**Screening films with (11-20) faces for surface energy**

Which of 10 films with (11-20) faces has a surface energy of 0.509 J/m², to within 0.070 J/m²? The surface energy is obtained candidate by candidate from PBE calculations in VASP. Earlier calculations give the mean nearest-neighbour distance of each candidate, as listed in the following table.

| candidate | crystal structure | film | mean nearest-neighbour distance (Å) |
|---|---|---|---|
| CuScO2(11-20) | P6_3/mmc | 6.5 Å | 1.88 |
| NaCaLaI6(11-20) | P312 | 11.9 Å | 3.10 |
| SrSb2O6(11-20) | P-31m | 10.7 Å | 2.04 |
| MgGaInO4(11-20) | R3m | 8.5 Å | 1.98 |
| CoNiCu(11-20) | P3m1 | 3.8 Å | 2.37 |
| Al2CuAg(11-20) | R3m | 4.3 Å | 2.54 |
| Y2ScAlN4(11-20) | R3m | 8.2 Å | 2.13 |
| NbN(11-20) | WC type | 8.9 Å | 2.16 |
| TiSiC2(11-20) | P6_3mc | 4.8 Å | 1.87 |
| Mg2Zn2HgTe5(11-20) | R3m | 9.0 Å | 2.70 |

Earlier calculations on films with (11-20) faces indicate that mean nearest-neighbour distance and surface energy mostly move in opposite directions: a larger mean nearest-neighbour distance usually accompanies a lower surface energy. The candidates are chosen accordingly. The first candidate is NaCaLaI6(11-20), with a surface energy of 0.151 J/m². A result below the target calls for a crystal with a smaller mean nearest-neighbour distance. The next candidate, Al2CuAg(11-20) (2.54 Å), gives 1.021 J/m². As the result exceeds the target, the next candidate has a larger mean nearest-neighbour distance. This is Mg2Zn2HgTe5(11-20), at 2.70 Å, which gives 0.212 J/m². The search ended without a match. The results so far and the rule that guided the search place the wanted crystal at a mean nearest-neighbour distance between 2.54 Å and 2.70 Å, but none of the untried candidates lies in that range. The closest result was that of Mg2Zn2HgTe5(11-20), at 0.212 J/m².